The aim here is a band gap of 2.377 eV for SnS2 (P6_3mc), accurate to 0.020 eV, and the setting to vary is the number of layers. All runs use HSE06@PBE in GPAW. The crystal structures were relaxed beforehand with PBE+D3(BJ). It is worth stating the constraint explicitly: the only settings available for runs are 1, 2, 3 and 5 layers.

A first run at 3 layers yields 2.116 eV. The result lies below the target, and one run alone does not tell us the direction. At 5 layers we get 1.993 eV. The last step went the wrong way, so we try 2 layers, on the other side. This gives 2.229 eV. That moved toward the target without reaching it. The next run is further on, at 1 layer, and gives 2.380 eV. With 2.380 eV at 1 layer, the target is met. In total we needed four runs.